The question is which of 10 crystals that contain lithium has a refractive index of 1.98, within 0.03. We calculate the refractive index with PBE+D3(BJ) in VASP, one candidate at a time. The table below lists the band gap of each candidate, taken from earlier calculations.

| candidate | structure | band gap (eV) |
|---|---|---|
| LiAsO2 | P4mm | 1.23 |
| LiH2N | I-4 | 3.57 |
| LiNbSe2O7 | Cmcm | 2.47 |
| LiI | rock salt | 4.36 |
| LiHO | P4/nmm | 4.37 |
| Li2MgO2 | P-3m1 | 5.24 |
| LiCl | rock salt | 6.65 |
| LiAlBr4 | Cmmm | 2.39 |
| LiSbO2 | P4mm | 1.28 |
| LiHO | P2_1/m | 4.57 |

A useful guide comes from earlier results for crystals that contain lithium: where the band gap is larger, the refractive index is mostly lower.

We started with Li2MgO2, which gives 1.74. Since the value is too low, we picked LiHO (P4/nmm), which has a smaller band gap of 4.37 eV. The result is 1.54. Here the rule of thumb fails. LiHO (P4/nmm) moves away from the target, so more than the band gap matters. Since the value is too low, we picked LiAlBr4, which has a smaller band gap of 2.39 eV. The result is 1.97. This crystal is the one we were looking for, so the search stops here.